**Finding the share of Se replaced by Te that gives PdBiSe (P2_13) a target density**

The question is at which share of Se replaced by Te the density of PdBiSe (P2_13) reaches 9.229 g/cm³, within 0.007 g/cm³. This is answered by calculations with optB88-vdW in SIESTA. Only a fixed set of settings can be used for the runs, namely 0, 25, 50, 75 and 100 %.

The initial run was done at 0 % and yields 9.084 g/cm³.

50 % was taken next, giving 9.146 g/cm³. This follows because the first run, made at an extreme setting, was too low, so only settings on one side were left.

The change was in the right direction but too small, so the next run was made further on, at 75 %. This gives 9.186 g/cm³.

The last step went the right way but not far enough, so 100 % is tried next. It gives 9.232 g/cm³.

This falls within the tolerance, so the search is complete after four runs.

If the runs are interpolated, exactly 9.229 g/cm³ corresponds to about 98.4 %.